The question is at which strain along [0001] under uniaxial stress the uniaxial stress of Ga4SiPb (R3m) reaches 0.540 GPa, within 0.050 GPa. Calculations with PBEsol in SIESTA are used to answer it. Calculations are available only at -2, -1, +1 and +2 %.

Starting at −1 %, the calculation returns −0.231 GPa. So far the value is too low. The relevant fact is that more stretching needs more tensile stress. Accordingly, +1 % is tried next. Its result is 0.257 GPa. A linear estimate from the last two results points to about +2.2 %. The closest setting that can be used is +2 %. It yields 0.527 GPa. This meets the target of 0.540 GPa within the tolerance. Three runs were needed in total.